## Which biaxial strain in its plane gives W3Se2S4 (single layer) the wanted band gap

I looked for the biaxial strain in its plane at which the band gap of W3Se2S4 (single layer) comes to 1.68 eV, within 0.05 eV, using PW91 in VASP 6.6.1. Before these calculations, the structures were relaxed with PBEsol, a different method. The available settings for runs are 0, +1.5, +3 and +4.5 %, and no others.

I started at 0 %, which gives 1.88 eV. With the first run at the limit of the range giving a value that was too high, every remaining setting lies on one side of it. Next in line was +1.5 %, which gave 1.65 eV. The result is within the tolerance. The search is finished after two runs. Between the runs, interpolation gives 1.68 eV at about +1.30 %.